The runs below seek the thickness of a film with (11-20) faces at which ScInSe2 (R3m) has an ionisation energy of 4.964 eV, within 0.004 eV. All of them were carried out with r2SCAN+SOC in the unnamed plane-wave code. The crystal structures used here had already been relaxed with HSE06 before these calculations were run. The settings available for runs are 3.8, 5.7, 7.6 and 9.6 Å, and each run uses exactly one of them.

The initial run is made at 9.6 Å and gives 4.865 eV. The search began at one end of the settings, where the result turned out too low. Only one direction was left open after that, and the following run, at 7.6 Å, gave 4.957 eV. Moving in the same direction as before, since the previous step fell short, the next run at 5.7 Å yields 4.966 eV. With this the search was complete, since the result is within the tolerance.